We want to know at which thickness of a hydrogen-capped film with (110) faces the minimum direct gap of Si (diamond) comes to 1.91 eV, allowing 0.03 eV either way. HSE06 calculations in Quantum ESPRESSO will tell us. The crystal structures had been relaxed with PBEsol before these calculations. The settings you can choose from are 5.8, 7.7, 9.6 and 11.5 Å, and nothing in between can be run.

The calculation at 11.5 Å comes out at 1.62 eV. Our first run sat at the end of the range of settings, and its value came out too low. Only settings on one side remain, so we try 7.7 Å next, which gives 1.89 eV. That is close enough to the target of 1.91 eV, and we stop after two runs.